This page tracks a search for the pressure that brings the longitudinal speed of sound of AlP (zinc blende) to 8.178 km/s within 0.010 km/s, with each run done in Quantum ESPRESSO at the PBEsol level. Only the settings 0, 1.5, 3 and 4.5 GPa are available for runs, so the search is limited to these.

The search begins at 0 GPa, where the value is 7.931 km/s. Since the extreme setting we began with gave a value that was too low, the search could only proceed in one direction. Running 3 GPa next gave 8.105 km/s. From a straight line through the previous two points, the target should lie at roughly 4.3 GPa. Running at the nearest setting, 4.5 GPa, gives 8.182 km/s. That is close enough to the target of 8.178 km/s, and no further runs are needed.